Task: find the biaxial strain in the (0001) plane at which the volume per atom of WMoTe3Se (P3m1) reaches 23.92 Å³, within 0.04 Å³. Calculations with rev-vdW-DF2 in VASP. Runs are available only at -1, -0.5, 0, +0.5 and +1 %.

Run 1, at 0 %: 24.10 Å³.

The result is too high, and stretching a crystal usually gives it more volume. That points to -0.5 %, which was run next and gives 23.91 Å³.

That meets the tolerance. No further runs needed.